The task is to find, among 10 crystals of space group P2/m, one with a maximum zone-centre phonon frequency without LO shift of 351 cm⁻¹, within 20 cm⁻¹. Candidates are calculated one by one with PET-OMAD-S in UPET. The mean nearest-neighbour distance of every candidate has been calculated before. These values appear in the table.

```
candidate   mean nearest-neighbour distance (Å)
TiTa2VC4                                   2.15
PtSnO4                                     2.01
Cd6Te5Se                                   2.92
TiPd2PtGe2                                 2.61
TiNb2Re                                    2.70
HfPd2PtGe2                                 2.63
ZrPd2PtGe2                                 2.62
LuScIn2N4                                  2.29
PtSnS4                                     2.40
Cu5Pt                                      2.51
```

Earlier results for crystals of space group P2/m show that a larger mean nearest-neighbour distance mostly goes with a lower maximum zone-centre phonon frequency without LO shift. This guides the choice among these candidates.

The first candidate is HfPd2PtGe2. Its maximum zone-centre phonon frequency without LO shift comes out at 222 cm⁻¹. The value falls short. A smaller mean nearest-neighbour distance should help, so Cu5Pt (2.51 Å) is next. It gives 260 cm⁻¹. A linear estimate from the last two results points to a mean nearest-neighbour distance of about 2.22 Å. The closest candidate left is LuScIn2N4, with 2.29 Å. Its result is 581 cm⁻¹. The last two results, joined by a straight line, suggest a mean nearest-neighbour distance of about 2.45 Å. Next is PtSnS4, whose mean nearest-neighbour distance of 2.40 Å comes nearest. It gives 360 cm⁻¹. This is within the tolerance. The search is complete.